Using rev-vdW-DF2 in VASP 6.6.1, I searched for the share of Te replaced by S at which the calculated median optical transition energy of SiSbTe3 (R-3) equals 3.251 eV to within 0.070 eV. Calculations can be carried out only at the following settings: 0, 33.3, 50, 83.3 and 100 %.

The initial calculation at 0 % resulted in 2.226 eV. My first run, at an end of the range of settings, fell short of the target. With every remaining setting on one side of it, I continued with 50 % and obtained 2.742 eV. From a linear estimate through the last two points, the target should lie at roughly 99 %. I chose 100 % as the nearest available setting, which gave 3.629 eV. A straight line through the last two runs reaches the target at about 79 %. The nearest available setting is 83.3 %, which gave 3.264 eV. The result agrees with the target within the tolerance, and the search was complete after four runs.